For ZnTe (zinc blende), which biaxial strain in the (111) plane brings the density to 5.82 g/cm³, give or take 0.01 g/cm³? We find out by running bond-order in LAMMPS 22 Jul 2025. In this set of calculations, runs are possible at -0.5, 0, +0.5 and +1 % and nowhere in between.

A first run at 0 % comes out at 5.85 g/cm³. So far the result is too high. We know that stretching a crystal usually lowers its density. That points us to +1 %, and this run gives 5.78 g/cm³. A straight line through the last two runs reaches the target at about +0.43 %. The nearest available setting is +0.5 %, and it gives 5.82 g/cm³. That is within the tolerance, so the search ends here after three runs.

Putting it all together, the runs appear below in the sequence they were carried out.

```
strain (%)  density (g/cm³)
0                      5.85
1                      5.78
0.5                    5.82
```